## Which of the crystals with the wurtzite structure has the wanted lattice parameter a?

The task is to find, among 11 crystals with the wurtzite structure, a crystal whose lattice parameter a is 4.361 Å to within 0.050 Å. I run SevenNet-0+D3(BJ) calculations in SevenNet for one candidate after another.

As a guide, here is the known mean atomic mass of each candidate.

| candidate | mean atomic mass (u) |
|---|---|
| GaAs | 72.32 |
| SiC | 20.05 |
| GaN | 41.87 |
| MgTe | 75.95 |
| InN | 64.41 |
| CdSe | 95.69 |
| ZnO | 40.69 |
| ZnS | 48.72 |
| ZnTe | 96.49 |
| ZnSe | 72.18 |
| MgO | 20.15 |

Earlier results on crystals with the wurtzite structure link a higher mean atomic mass to a larger lattice parameter a in most cases, and I rely on that when picking candidates. First I calculate GaAs, which gives 4.002 Å. The result lies below the target. Next I take CdSe, with a higher mean atomic mass of 95.69 u, and obtain 4.331 Å. This crystal meets the requirement, so no further candidates need to be checked.